We search for the strain along [001] under uniaxial stress that brings the density of states near the Fermi level of GdCo2Si2 (I4/mmm) to 0.676 states/eV per atom ± 0.009 states/eV per atom. All runs use PBE in VASP. The choice of setting is limited to -2.4, -1.2, 0, +1.2 and +2.4 %.

The search begins at 0 %, which gives 0.616 states/eV per atom. This lies below the target. A second setting, −2.4 %, is tried to find the direction. The result is 0.701 states/eV per atom. Drawing a straight line through the last two results gives about −1.7 %. At −1.2 %, the nearest setting, the result is 0.657 states/eV per atom. Between −2.4 % and −1.2 % there is no further setting to try. Their results enclose 0.676 states/eV per atom, yet neither is within the tolerance. The closer one is −1.2 %, at 0.657 states/eV per atom. A linear estimate places the target near −1.7 %.